PBE calculations in the unnamed code are used to find, among 15 crystals that contain phosphorus, one with a maximum zone-centre phonon frequency without LO shift of 937.3 cm⁻¹. A result within 30.0 cm⁻¹ counts as a match. Candidates are calculated one by one.

The mean atomic mass of each candidate is already known and listed below.

```
candidate,mean atomic mass (u)
In4SbAsP2 (Pm),89.7
B6P (R-3m),13.7
BaCaGa4P4 (P-3m1),58.0
Al4In4Sb3AsP4 (R3m),70.7
SnP3 (R-3m),52.9
SrHgPI (Pmm2),111.5
KBa4P3O (I4/mcm),77.5
TaPO4 (Cmcm),46.0
Mn3GaP (Pm-3m),53.1
Ga4SbAs2P (Amm2),72.7
InBAsP (P-4m2),57.9
Li4CdP2 (R-3m),28.9
Na3PO4 (I-42m),20.5
Ga2InAs2P (P3m1),72.5
InPO4 (Cmmm),35.0
```

Within crystals that contain phosphorus, the maximum zone-centre phonon frequency without LO shift is mostly lower where the mean atomic mass is higher. Earlier results show this trend. It guides which candidate comes next. The first run is for SrHgPI. Its maximum zone-centre phonon frequency without LO shift is 316.0 cm⁻¹. Below the target. The search turns to Mn3GaP, whose mean atomic mass is 53.1 u, a lower value. Its result is 529.6 cm⁻¹. The result is below the target. The next candidate should have a lower mean atomic mass. B6P, at 13.7 u, gives 1040.3 cm⁻¹. By a straight line through the last two results, the target lies at a mean atomic mass of about 21.6 u. Among those not yet calculated, Na3PO4 is closest, with 20.5 u. Its result is 956.4 cm⁻¹. This crystal is the one sought. The search ends.